Screening of crystals that contain iron for a chosen formation energy

The task was to identify, among 12 crystals that contain iron, a crystal with a formation energy of −2.42 eV/atom ± 0.10 eV/atom. I calculated candidates one by one using PBE+U in VASP.

I list the candidates with their mean atomic mass, which was available before the search.

```
candidate     structure  mean atomic mass (u)
KTi2FeF11          C2/m                 26.64
Fe2Ge4Pb3O14       P321                 54.25
LiGaFeF6           P321                 27.39
Li2HfFeF8           I-4                 33.35
La4MnFe3O12         P-1                 48.51
RbFe4O5F           C2/m                 37.08
FeAg2Si2O6         Fdd2                 38.52
GdFe4C           P6/mmm                 65.44
VFe2Ag3O6          C2/m                 48.52
Sr2InFeO5          Ima2                 47.32
EuGa9Fe2         P6/mmm                 74.26
Fe2SnBi3O8         Ama2                 70.38
```

Among crystals that contain iron, earlier results indicate that a higher mean atomic mass usually comes with a higher formation energy. This tells me which candidate to try. Starting candidate: Fe2SnBi3O8, result −1.60 eV/atom. To bring the value down, I picked Fe2Ge4Pb3O14, with a lower mean atomic mass (54.25 u), and got −1.86 eV/atom. The result is above the target. Next came Sr2InFeO5, with a lower mean atomic mass of 47.32 u, which gave −2.45 eV/atom. With this result inside the tolerance, I have found the crystal, after three runs.